Which biaxial strain in the (0001) plane gives TiPt3Se2S6 (P3m1) a strain normal to the plane of -1.770 %, within 0.400 %? We address this with PBE+D3(BJ) calculations in VASP 6.6.1. Calculations are available only at -2.4, -1.2, +1.2 and +2.4 %.

We start at -1.2 %. This gives 1.911 %.

The result to date is too high. The next step follows from the fact that a crystal that is stretched in a plane usually gets thinner across it. Setting +1.2 % gives -1.626 %.

This agrees with the target within the tolerance, and the search ends.